At which thickness of a film with (100) faces does the mean nearest-neighbour distance of Zr2N (rutile) reach 2.2386 Å, within 0.0020 Å? Calculations with SevenNet-0 in SevenNet answer this. Calculations are available only at 5.4, 8.1, 10.7 and 13.4 Å.

The first run, at 10.7 Å, gives 2.2448 Å. This is too high. One run does not show which way to go. A second run is made at 8.1 Å. It gives 2.2393 Å. The value is within the tolerance of the target, so the search stopped.